The question is at which biaxial strain in the (100) plane the band gap of GeSnSe2 (Cmc2_1) reaches 0.341 eV, within 0.004 eV. I answered it with calculations using optB86b-vdW in VASP. For the structures themselves, a prior relaxation with rev-vdW-DF2 was used. Runs were only possible at 0, +0.8, +1.6 and +2.4 %, so the answer is limited to those points.

First try: 0 %, which gives 0.252 eV. With the first run at the end of the range already too low, the search could only move one way. Running +1.6 % gave 0.339 eV. That matches 0.341 eV within tolerance, so the search is done.